## On the biaxial strain in the (0001) plane required for a given strain normal to the plane of AlGa2In3P6 (P31m)

This section seeks the biaxial strain in the (0001) plane that brings the strain normal to the plane of AlGa2In3P6 (P31m) to -0.945 % within 0.100 %, using a series of PBEsol calculations in the unnamed code. The set of settings at which calculations were possible is limited to -2, -1, +1 and +2 %.

The first calculation, at +1 %, gives -0.486 %.

At this stage the result is too high. It is known that a crystal that is stretched in a plane usually gets thinner across it, and the search therefore moves to +2 %. This setting gives -0.952 %.

The target is thus reached within the tolerance, and the search ends here.